**Effect of strain along [0001] under uniaxial stress on the uniaxial stress of LiTaO3 (R-3c)**

The search determines the strain along [0001] under uniaxial stress at which the uniaxial stress of LiTaO3 (R-3c) reaches 4.4 GPa to within 0.4 GPa, using PBEsol calculations in the unnamed plane-wave code. The computed data cover only the settings -2, -1, +1 and +2 %.

Run one, at +1 %, gives 2.2 GPa. The result is too low, and because more stretching needs more tensile stress, the correction points toward +2 %. The run there gives 4.4 GPa. The result matches the target of 4.4 GPa within the tolerance, so the search ends after two runs.